### The maximum zone-centre phonon frequency without LO shift of crystals that contain oxygen and a search for a target value

Which of 14 crystals that contain oxygen has a maximum zone-centre phonon frequency without LO shift of 810 cm⁻¹, within 10 cm⁻¹? Calculations in VASP with PBEsol answer this, one candidate after another. The table below gives the mean nearest-neighbour distance for each candidate. These values come from earlier calculations.

| candidate | structure | mean nearest-neighbour distance (Å) |
|---|---|---|
| CdSb2O6 | P-31m | 2.042 |
| Cu2O | R-3m | 1.837 |
| WPbO4 | I4_1/a | 1.932 |
| ZrHf3O8 | Amm2 | 2.061 |
| BaZrAl2O6 | P4/mmm | 1.998 |
| Sc2O3 | P-3m1 | 2.097 |
| HfAl2PbO6 | P4/mmm | 1.979 |
| LuTaO4 | P2/c | 1.967 |
| LaAlO3 | Imma | 2.010 |
| ZrCdO3 | R3c | 2.090 |
| Y2TeO2 | I4/mmm | 2.459 |
| HfSi2GeO8 | P-1 | 1.814 |
| BaSrHfTiO6 | P4/mmm | 2.147 |
| TaNbO5 | Pm | 1.923 |

We use a rule from earlier results for crystals that contain oxygen. In these crystals, the maximum zone-centre phonon frequency without LO shift mostly falls as the mean nearest-neighbour distance rises. So a larger mean nearest-neighbour distance points to a lower maximum zone-centre phonon frequency without LO shift. The first crystal tried is ZrHf3O8. The result is 680 cm⁻¹. The value is too low. We therefore choose a crystal with a smaller mean nearest-neighbour distance. That crystal is TaNbO5, with 1.923 Å. It gives 835 cm⁻¹. A linear estimate suggests a mean nearest-neighbour distance of about 1.945 Å. No remaining candidate is closer to this than WPbO4, at 1.932 Å. The calculation gives 895 cm⁻¹. The result for WPbO4 is further from the target than before. This runs against the rule of thumb. Other factors besides the mean nearest-neighbour distance play a part. The search continues. Since the result is too high, the next candidate has a larger mean nearest-neighbour distance. It is CdSb2O6, whose mean nearest-neighbour distance is 2.042 Å. The calculation gives 645 cm⁻¹. A straight line through the last two results puts the target at a mean nearest-neighbour distance of about 1.969 Å. Among the remaining candidates, LuTaO4 comes nearest, at 1.967 Å. It gives 807 cm⁻¹. This value is close enough to 810 cm⁻¹. The search is complete after five runs.